Search among sheets that contain tellurium for a set ionisation energy

The search covers 12 sheets that contain tellurium, and ends when a candidate with an ionisation energy of 5.51 eV, within 0.04 eV, is found. Each PBE0@PBE calculation is done in GPAW. Before these calculations, the structures had been relaxed using PBE+D3(BJ). Each candidate's band gap is already known from earlier work and is given in the table below.

```
candidate            form  band gap (eV)
Bi3SbTe6     single layer           1.96
GaTe             2 layers           2.42
SbAsTe2S         2 layers           1.37
Bi4Te2Se3S   single layer           1.86
In8Te2Se5S   single layer           2.93
MoTeSe           4 layers           1.49
BiSbTe2S     single layer           1.77
Ga4TeSe2S        2 layers           2.75
BiSb3Te4Se2  single layer           1.60
Bi2Te3           3 layers           1.19
Bi5SbTe9         2 layers           1.32
Sb2Te3       single layer           1.84
```

The choice is guided by earlier results for sheets that contain tellurium: in these, the ionisation energy is mostly higher where the band gap is larger. The search starts with MoTeSe, which gives 4.65 eV. Since this lies below the target, the next candidate is GaTe, with a larger band gap of 2.42 eV. It gives 5.54 eV. This crystal is therefore the one that was looked for, and no further candidates need checking.